This section finds, by MACE-MPA-0 calculations in MACE 0.3.16, the biaxial strain in the (11-20) plane at which the volume per atom of SiC (wurtzite) comes within 0.030 Å³ of 10.368 Å³. Calculations are available only at -1.6, -0.8, 0, +0.8 and +1.6 %.

The first run, at 0 %, gives 10.620 Å³.

It is known that stretching a crystal usually gives it more volume. As the value so far is too high, the search continued with −0.8 %. The result was 10.486 Å³.

By a linear estimate from the two latest runs, the target lies at about −1.50 %. The run is made at −1.6 %, the nearest possible setting, and gives 10.355 Å³.

This satisfies the tolerance for the target value 10.368 Å³, and the search ends after three runs.